The question here is at which biaxial strain in the (010) plane the density of Ti3N2O3 (Cm) reaches 3.961 g/cm³, within 0.005 g/cm³. We answer it with PBE calculations in VASP. The available settings are -1, -0.5, 0, +0.5 and +1 %, and no others can be run.

Starting at 0 %, we get 3.922 g/cm³. Running -1 % next gives 3.970 g/cm³. The choice of side comes from the fact that stretching a crystal usually lowers its density, and the value before it was too low. The target lies between the results at -1 % and 0 %, so we try -0.5 %, which lies between them. It gives 3.946 g/cm³. This search finishes without a setting inside the tolerance. The closest result is 3.970 g/cm³, from -1 %. The target of 3.961 g/cm³ falls between the results of the neighbouring settings -1 % and -0.5 %, and a straight-line estimate places it near -0.81 %.